Aim of this series: the share of Al replaced by Ga giving Al3InO6 (R3) a shear modulus of 123.02 GPa within 2.00 GPa, found from runs with r2SCAN in the unnamed code. Only the settings 0, 33.3, 66.7 and 100 % were available for runs.

First run at 33.3 %: 116.13 GPa. Since the value was too low and one run gave no direction, the next run was placed at 100 %. Result: 89.33 GPa. The last step went the wrong way, so the next run was at 0 %, on the other side. It gave 123.89 GPa. The search ended here, since the result was inside the tolerance. Total: three runs. Between the runs, interpolation gave about 3.7 % as the setting for exactly 123.02 GPa.